Search for the share of Sn replaced by Ge that gives BaSn3 (P6_3/mmc) a target lattice parameter c

The question is at which share of Sn replaced by Ge the lattice parameter c of BaSn3 (P6_3/mmc) reaches 5.138 Å, within 0.030 Å. Calculations with PET-OMAD-S in UPET 0.3.1 answer it. No runs can be made at settings other than 0, 16.7, 66.7, 83.3 and 100 %.

The first run is made at 0 %. It gives 5.507 Å. Step one took the extreme setting. The value came out too high. This leaves settings on a single side. 66.7 % is chosen next. The result is 5.132 Å. At 66.7 % the value is 5.132 Å. This is close enough to 5.138 Å. In total, two runs were made. The exact target of 5.138 Å corresponds to about 65.6 %. This follows from interpolation between runs.